The task is to find the biaxial strain in the (0001) plane at which the strain normal to the plane of CoRh (P3m1) reaches -0.83 %, within 0.20 %. PBEsol calculations in GPAW provide the answer. The available runs cover -2.4, -1.2, +1.2 and +2.4 % and no settings in between.

At -1.2 %, the first run yields 0.77 %.

The current result is too high, and a crystal that is stretched in a plane usually gets thinner across it. The search therefore tries +2.4 % next and obtains -1.53 %.

The linear estimate from the last two runs puts the target near +1.3 %. We run the closest setting, +1.2 %, and get -0.77 %.

The target is met at +1.2 %, where the value is -0.77 %. The search uses three runs.